### Target density: a search among crystals that contain niobium

Goal: find among 9 crystals that contain niobium one with a density of 11.86 g/cm³ within 0.20 g/cm³. Candidates are calculated one after another using PET-OMat-S in UPET.

Each candidate's mean atomic mass is known in advance:

| candidate | structure | mean atomic mass (u) |
|---|---|---|
| NbGe2B | P3m1 | 62.2 |
| NbCo6Mo | P-6m2 | 67.8 |
| ZrNb2MoO8 | Pmm2 | 41.7 |
| TaNb3PN3 | Pm | 66.6 |
| NbIrRu2O8 | Cmm2 | 51.3 |
| TiTaNbCo9 | P4mm | 71.0 |
| NbVO5 | Pmn2_1 | 32.0 |
| Ta2NbN3 | Pmm2 | 82.8 |
| KNbZnWO6 | F-43m | 47.7 |

The search relies on earlier results for crystals that contain niobium. In these, the density is mostly higher where the mean atomic mass is higher. First: NbIrRu2O8. Result: 7.61 g/cm³. The value is too low, so the search moves to a higher mean atomic mass. Ta2NbN3 has 82.8 u, and its result is 11.81 g/cm³. This crystal fits. The search is complete after two runs.